## The biaxial strain in the (0001) plane required for a chosen volume per atom in Ta2NbV3N6 (P-6)

For Ta2NbV3N6 (P-6), which biaxial strain in the (0001) plane brings the volume per atom to 10.728 Å³, within 0.020 Å³? Each trial is a MACE-MPA-0 calculation in MACE. The available settings are 0, +1, +2 and +3 %. There are no runs at any other setting.

Starting point: +1 %, which gives 10.607 Å³. We know that stretching a crystal usually gives it more volume. With the current value too low, that points to +3 %, and the run there gives 10.872 Å³. A linear estimate from the last two runs gives about +1.9 %. The closest available setting is +2 %, and it gives 10.736 Å³. This lies within the tolerance of the target, and the search is done.